The target is a strain normal to the plane of 0.860 % for P2Se5 (Fdd2), with a tolerance of 0.100 %. The setting to be varied is the biaxial strain in the (100) plane. All runs use PBEsol in VASP. Runs are possible at -2.4, -1.2, +1.2 and +2.4 %, and at no other setting.

At -1.2 %, the starting point, the value is 0.500 %.

So far the result is too low. It is known that a crystal that is stretched in a plane usually gets thinner across it. The search therefore moves to -2.4 %. The value there is 1.123 %. The settings -2.4 % and -1.2 % are neighbours, and the target of 0.860 % lies between their results. Neither result is within the tolerance. The closest is -2.4 %, with 1.123 %. A straight line between the two results reaches the target at about -1.9 %.